Here the question is which of 12 crystals that contain tin gives a heat capacity at 300 K of 18.12 J/(K·mol of atoms). A deviation of 0.30 J/(K·mol of atoms) is allowed. The heat capacity at 300 K is calculated candidate by candidate, using r2SCAN in VASP. We start from known values. Earlier calculations give the volume per atom of all candidates, listed here.

| candidate | volume per atom (Å³) |
|---|---|
| SnO2 (Pa-3) | 11.0 |
| SnS2 (Fd-3m) | 23.7 |
| InNiSn (half-Heusler) | 19.6 |
| PtSnO4 (P2/m) | 11.6 |
| V2Sn (I4/mmm) | 15.7 |
| Si3SnO8 (Pmmm) | 8.9 |
| Si3Sn (Fmm2) | 24.7 |
| HfSi2SnO8 (Cmmm) | 10.0 |
| Si7Sn (Amm2) | 21.7 |
| BeSnP2 (I-42d) | 19.9 |
| PtSnS4 (P2/m) | 20.2 |
| Si3SnO8 (Cmmm) | 8.8 |

The choice is guided by earlier results. In crystals that contain tin, the volume per atom and the heat capacity at 300 K mostly rise together. A larger volume per atom points to a higher heat capacity at 300 K. First comes BeSnP2. Its result is 20.45 J/(K·mol of atoms). Too high. The next candidate needs a smaller volume per atom. That is PtSnO4, at 11.6 Å³. Its result is 18.13 J/(K·mol of atoms). The value lies within the tolerance. The crystal we wanted has been found.